The target is a volume per atom of 23.130 Å³ for TiSn2Se3S3 (P3m1), with a tolerance of 0.040 Å³. The setting varied is biaxial strain in the (0001) plane, and each point is calculated with r2SCAN+D3(BJ) in GPAW. Only -2.4, -1.6, -0.8 and 0 % can be used as settings for the runs.

At −0.8 %, the first calculation yields 22.885 Å³. Because stretching a crystal usually gives it more volume, a value that is too low points to 0 % as the next setting. That run gives 23.122 Å³. With the result this close to 23.130 Å³, within the tolerance, no further runs are needed. The search took two runs.